Finding the biaxial strain in the (111) plane that gives CsSnI3 (cubic perovskite) a chosen mean nearest-neighbour distance

The mean nearest-neighbour distance of CsSnI3 (cubic perovskite) is to be brought to 3.331 Å, within 0.002 Å, by a suitable choice of biaxial strain in the (111) plane. The calculations use PET-MAD-S 1.6 in UPET. Runs are possible at -2.4, -1.6, -0.8 and 0 %, and not at any setting in between.

A first run is made at 0 %. It gives 3.369 Å. It is known that stretching a crystal usually moves its atoms apart. As the value obtained so far is too high, the search moves to -0.8 %, and the result there is 3.356 Å. Following a straight line through the last two runs, the target lies near -2.34 %. The next run uses -2.4 %, the nearest setting, and gives 3.332 Å. The result lies within the tolerance, and the search stops here.